# NaBiS2 (P4/mmm): finding the pressure that gives a wanted change in volume per atom

At what pressure does the change in volume per atom of NaBiS2 (P4/mmm) reach -6.0 %, within 0.2 %? Calculations with SevenNet-l3i5 in SevenNet were used to find out. Bear in mind that we can only look at 1, 2, 3 and 4 GPa, since those are the settings for which runs can be done here.

The search begins at 1 GPa, which gives -1.7 %. The first run sat at one end of the available settings and its value came out too high. That leaves only the settings on one side, so the next run uses 3 GPa, which gives -4.7 %. A straight line through the last two runs reaches the target at about 3.9 GPa. The nearest available setting is 4 GPa, which gives -6.1 %. This is within the tolerance of the target, so the search stops here after three runs.